Among 9 crystals of space group P3m1 that contain carbon, the search looks for a minimum direct gap of 1.212 eV, allowing 0.100 eV. Each candidate is calculated separately with HSEsol in VASP 6.6.1. The geometries had been relaxed with PBEsol before the present calculations.

Known beforehand for all candidates is the mean atomic mass, given here:

| candidate | mean atomic mass (u) |
|---|---|
| Si3SnC4 | 31.38 |
| SiPbC2 | 64.83 |
| TiSi2C3 | 23.34 |
| ZrSiC2 | 35.83 |
| Si3PbC4 | 42.44 |
| SnC | 65.36 |
| HfSi3C4 | 38.85 |
| Si3GeC4 | 25.62 |
| SiC | 20.05 |

For crystals of space group P3m1 that contain carbon, earlier results link a higher mean atomic mass to a smaller minimum direct gap in most cases. Candidates are chosen with this in mind. For Si3PbC4, the first candidate, the minimum direct gap is 2.104 eV. The value is too high. The candidate SiPbC2 has a higher mean atomic mass, 64.83 u, and its result is 1.217 eV. The search ends with this crystal.